Task: among 11 films that contain fluorine, find one with an ionisation energy of 4.06 eV, within 0.20 eV. Each candidate is calculated in turn with HSEsol in VASP 6.6.1. The structures come from an earlier relaxation with PBEsol. The band gap of every candidate is known from earlier calculations. Here they are.

```json
[
  {"candidate": "Ca2ClF3(010)", "crystal structure": "–", "film": "7 Å, Cl at the surface", "band gap (eV)": 7.5},
  {"candidate": "Ca2SF2(11-20)", "crystal structure": "–", "film": "10 Å, Ca at the surface", "band gap (eV)": 4.0},
  {"candidate": "NaAgH2F4(010)", "crystal structure": "C2/m", "film": "8.8 Å", "band gap (eV)": 4.7},
  {"candidate": "Sr2Zn2SbAsF2(100)", "crystal structure": "–", "film": "8 Å, Sb at the surface", "band gap (eV)": 1.1},
  {"candidate": "MgFeF4(100)", "crystal structure": "Cmmm", "film": "10.0 Å", "band gap (eV)": 2.2},
  {"candidate": "SrZnAsF(100)", "crystal structure": "–", "film": "8 Å, As at the surface", "band gap (eV)": 1.7},
  {"candidate": "MgZnNF(11-20)", "crystal structure": "P-6m2", "film": "3.5 Å", "band gap (eV)": 3.5},
  {"candidate": "SrCdF4(11-20)", "crystal structure": "R-3m", "film": "7.9 Å", "band gap (eV)": 6.0},
  {"candidate": "Ca2HF3(010)", "crystal structure": "–", "film": "7 Å, H at the surface", "band gap (eV)": 5.7},
  {"candidate": "SnF2(001)", "crystal structure": "P2_12_12_1", "film": "12.3 Å", "band gap (eV)": 4.4},
  {"candidate": "CaF2(010)", "crystal structure": "Pnma", "film": "7.1 Å", "band gap (eV)": 8.5}
]
```

For films that contain fluorine, those with a larger band gap mostly have a higher ionisation energy. This guides the choice.

1. The calculation for SrCdF4(11-20) comes first. It gives an ionisation energy of 8.18 eV.
2. The result is above the target. We pick a crystal with a smaller band gap. This is Sr2Zn2SbAsF2(100), at 1.1 eV. It gives 3.63 eV.
3. Linear estimate for the band gap: about 1.6 eV. Nearest remaining candidate: SrZnAsF(100), with 1.7 eV. Result: 4.06 eV.

This crystal matches the target. The search ends.